The mean nearest-neighbour distance of CdTe (zinc blende) depends on the share of Cd replaced by Hg, and PBEsol+D3(BJ) runs in GPAW are used to find where it reaches 2.786 Å, within 0.001 Å. The set of permitted settings is limited to 0, 25, 50, 75 and 100 %.

The search starts at 0 %, where the result is 2.768 Å. Only settings on one side of the first run remain, since that run sat at the end of the range and fell below the target. Running 25 % gives 2.770 Å. The direction was right, the step too small. Continuing to 50 % gives 2.772 Å. The last step went the right way but not far enough. The next run goes further, to 100 %, and gives 2.786 Å. That lies within the tolerance, which ends the search.